The question here is at which biaxial strain in the (0001) plane the minimum direct gap of BiSbTe2S (R3m) reaches 0.633 eV, within 0.010 eV. We answer it with LDA calculations in FLEUR. Before these calculations, the crystal structures had been relaxed with PBE+D3(BJ). The settings available for a run are -2, -1, 0, +1 and +2 %, and nothing in between.

At 0 %, the first calculation comes out at 0.484 eV.

Since the result falls short and a single run shows no direction, we check -1 % as well. There the value is 0.553 eV.

A linear estimate from the last two runs suggests -2.2 %. The nearest setting on offer is -2 %, and it gives 0.633 eV.

The result falls within the tolerance, which completes the search.

The table below lists every run described above, in the order they were carried out.

```
strain (%)  minimum direct gap (eV)
0                             0.484
-1                            0.553
-2                            0.633
```